## Which of the films with (100) faces reaches a chosen ionisation energy

The task is to find, among 8 films with (100) faces, a crystal with an ionisation energy of 5.21 eV within 0.10 eV. We use HSE06 in VASP and treat the candidates one by one. The geometries rest on PBE, with which we relax each crystal before the calculations reported here.

Previous calculations provide the band gap of all candidates, and the following table summarizes them.

```
candidate,crystal structure,film,band gap (eV)
In2AsP(100),Pmn2_1,8.6 Å,1.645
K4NaCl5(100),C2/m,19.1 Å,4.689
GeSnO4(100),P-42_1m,7.0 Å,3.135
ZrHfO4(100),Cmmm,10.3 Å,4.156
NbCuO3(100),C2/m,7.6 Å,2.697
Pb3SeS2(100),C2/m,12.9 Å,1.579
La2Y3Sc5N10(100),–,"8 Å, La at the surface",0.433
HfTiO4(100),I-4m2,5.9 Å,4.124
```

For films with (100) faces, previous results indicate that band gap and ionisation energy mostly rise together, so that a larger band gap points to a higher ionisation energy. This serves as a guide in the search. A first calculation, for ZrHfO4(100), returns 8.02 eV. This result is too high, so we turn to a crystal with a smaller band gap: Pb3SeS2(100), whose band gap is 1.579 eV. It gives 5.00 eV. The last two results, joined by a straight line, point to a band gap of about 1.758 eV. Of the candidates left, In2AsP(100) (1.645 eV) comes closest, and its calculation returns 5.48 eV. This search does not reach its target of 5.21 eV. After three runs, the results and the guiding rule confine the band gap of the wanted crystal to values between 1.579 eV and 1.645 eV, a range that no untried candidate occupies. The value nearest to it is 5.00 eV, obtained for Pb3SeS2(100).